We searched 10 films with (110) faces that contain silicon for one with a work function of 4.99 eV, within 0.05 eV, computing the work function of each candidate in turn with r2SCAN in the unnamed plane-wave code.

The mean nearest-neighbour distance of every candidate is available from earlier calculations and is collected here.

| candidate | crystal structure | film | mean nearest-neighbour distance (Å) |
|---|---|---|---|
| BaSrSi4(110) | C222_1 | 6.7 Å | 2.63 |
| ZrSi2(110) | Fddd | 6.6 Å | 2.49 |
| TiFe2Si(110) | Heusler | 9.9 Å | 2.40 |
| MoSiGe(110) | I4mm | 6.9 Å | 2.56 |
| ThSi2(110) | I4_1/amd | 4.3 Å | 2.62 |
| ZrTiSi4(110) | F222 | 8.6 Å | 2.52 |
| Al2Ni3Si(110) | – | 12 Å, Si at the surface | 2.43 |
| CoSi2(110) | fluorite | 5.6 Å | 2.27 |
| RuSi(110) | CsCl type | 8.2 Å | 2.47 |
| IrRuSi2(110) | P4/mmm | 10.5 Å | 2.46 |

For films with (110) faces that contain silicon, earlier results show a smaller work function mostly where the mean nearest-neighbour distance is larger, so this trend guides the search.

The search began with MoSiGe(110), with a result of 4.19 eV. The result is under the target, so the next choice was Al2Ni3Si(110), with its smaller mean nearest-neighbour distance of 2.43 Å. It gives 4.99 eV. The result falls within the tolerance, so this is the crystal the search was looking for.